### Tuning the mean nearest-neighbour distance of GeSb4Te7 (P-3m1) through the biaxial strain in the (0001) plane

For GeSb4Te7 (P-3m1), the biaxial strain in the (0001) plane is varied until the mean nearest-neighbour distance reaches 3.052 Å within 0.002 Å. Each run is an rVV10 calculation in the unnamed code. Results are available for -2, -1, 0, +1 and +2 %, and nowhere in between.

The first run, at -1 %, gives 3.062 Å. The value so far is too high. Since stretching a crystal usually moves its atoms apart, the next run uses -2 %, which gives 3.051 Å. This is within the tolerance, so the search ends here.